Which biaxial strain in the (0001) plane brings the mean nearest-neighbour distance of WN (WC type) to 2.1850 Å, within 0.0020 Å? Calculations with PBEsol, carried out in VASP, settle this. Calculations can be run only at the settings -3, -1.5, 0, +1.5 and +3 %.

A first calculation at −1.5 % gives 2.1784 Å. At this stage the value is too low. Because stretching a crystal usually moves its atoms apart, the search moves to 0 %. The result is 2.1846 Å. This value is close enough to the target of 2.1850 Å. No further run is needed.